Among 10 crystals that contain lead, which one has a maximum zone-centre phonon frequency without LO shift of 597.55 cm⁻¹, within 20.00 cm⁻¹? PBE+D3(BJ) calculations in the unnamed code are run for one candidate at a time.

Known mean nearest-neighbour distance, taken from earlier calculations, per candidate:

| candidate | structure | mean nearest-neighbour distance (Å) |
|---|---|---|
| SnPbO3 | Cmcm | 2.18 |
| SiPbS4 | P-4m2 | 2.34 |
| CdPbTeSe | R3m | 2.81 |
| PbO | P4/nmm | 2.34 |
| YPbPI2 | P-6m2 | 3.02 |
| PtPb2 | P-3m1 | 2.80 |
| HfPbN2 | P3m1 | 2.12 |
| TiSnPbC | Pmm2 | 2.27 |
| CdPbI4 | R-3m | 3.12 |
| SiPbSb2 | R3m | 2.68 |

For crystals that contain lead, earlier results indicate that the maximum zone-centre phonon frequency without LO shift is mostly lower where the mean nearest-neighbour distance is larger. The search uses this to decide which candidate to try. The first candidate is SiPbSb2. Its maximum zone-centre phonon frequency without LO shift is 367.96 cm⁻¹. This is too low. The next candidate is TiSnPbC, whose mean nearest-neighbour distance is smaller, at 2.27 Å. It gives 580.34 cm⁻¹. This is the crystal searched for. The search ends.